The share of Pb replaced by Hf is sought at which the density of PbO2 (rutile) comes to 9.649 g/cm³, to within 0.020 g/cm³. Runs use PBEsol0 with the unnamed code. Calculations are available only at 0, 25, 50, 75 and 100 %.

The search begins at 25 % with a result of 9.745 g/cm³. Too high so far. A second run at 0 % fixes the direction and gives 9.827 g/cm³. A straight line through the last two runs reaches the target at about 54 %. The nearest available setting, 50 %, gives 9.651 g/cm³. This is within the tolerance of the target, and the search ends after three runs.

All runs described above are listed below in the order in which they were made.

```
share replaced (%)  density (g/cm³)
25                            9.745
0                             9.827
50                            9.651
```